Which of 9 crystals of space group R-3m that contain oxygen has a minimum direct gap of 1.607 eV, within 0.030 eV? The minimum direct gap is calculated with PBE in FLEUR MaX-R8.1, one candidate at a time. The calculations start from structures that had been relaxed beforehand with PBEsol.

The mean atomic mass of each candidate is already known and is listed below.

```
candidate   mean atomic mass (u)
Cu3AgO2                    55.08
LiCoO2                     24.47
AgAu3O2                   121.80
RbTlO2                     80.46
Ga3InCd2O8                 48.34
Zn2Al3InO8                 32.47
ZrSiO4                     30.55
KTlO2                      68.87
NaTlO2                     64.84
```

Since earlier results for crystals of space group R-3m that contain oxygen show that those with a higher mean atomic mass mostly have a smaller minimum direct gap, the mean atomic mass of each candidate offered a guide to where its minimum direct gap would lie. The first result is that of NaTlO2: 0.807 eV. The result lies below the target. The next candidate therefore has a lower mean atomic mass: ZrSiO4, at 30.55 u, which gives 1.588 eV. This crystal is the one that was looked for, and the search ends after two runs.